Which biaxial strain in the (001) plane gives AlP (zinc blende) a maximum zone-centre phonon frequency without LO shift of 428 cm⁻¹, to within 1 cm⁻¹? This is determined by calculations with r2SCAN in GPAW. Runs are possible at 0, +0.75, +1.5 and +2.25 % only.

Run 1, at 0 %: 439 cm⁻¹. Because the first run sat at the edge of the range and its value was too high, the search can only move in one direction. +1.5 % is next and yields 432 cm⁻¹. The last two results, joined by a straight line, reach the target at about +2.36 %. At +2.25 %, the nearest available setting, the result is 428 cm⁻¹. This matches the target within tolerance. Three runs in total.